The band gap of 10 crystals that contain zirconium is calculated one by one with r2SCAN+D3(BJ)-ATM (unnamed code) until one reaches 4.168 eV within 0.200 eV.

Earlier calculations give the following formation energy for the candidates.

<table>
<tr><th>candidate</th><th>structure</th><th>formation energy (eV/atom)</th></tr>
<tr><td>ZrPd7As2</td><td>I4/mmm</td><td>−0.577</td></tr>
<tr><td>Lu2Zr2O7</td><td>Fd-3m</td><td>−3.750</td></tr>
<tr><td>BaZrO3</td><td>I4/mcm</td><td>−3.642</td></tr>
<tr><td>KLaZrSnO6</td><td>I4/mmm</td><td>−2.985</td></tr>
<tr><td>Zr3Se4S2</td><td>C2/m</td><td>−1.680</td></tr>
<tr><td>ZrHfO4</td><td>Cmmm</td><td>−3.746</td></tr>
<tr><td>ZrTi3N4O2</td><td>Amm2</td><td>−2.205</td></tr>
<tr><td>NaLaZr2O6</td><td>Imm2</td><td>−3.487</td></tr>
<tr><td>Zr3Mo3C2N4</td><td>P-3m1</td><td>−0.524</td></tr>
<tr><td>ZrO2</td><td>Pca2_1</td><td>−3.764</td></tr>
</table>

Among crystals that contain zirconium, those with a higher formation energy have mostly had a smaller band gap in earlier results, so the search uses formation energy as a guide.

Start with ZrPd7As2: 0.000 eV.

This is too low, so the next candidate has a lower formation energy: NaLaZr2O6, with −3.487 eV/atom. It gives 4.295 eV.

Accepted as the crystal looked for. Total: two runs.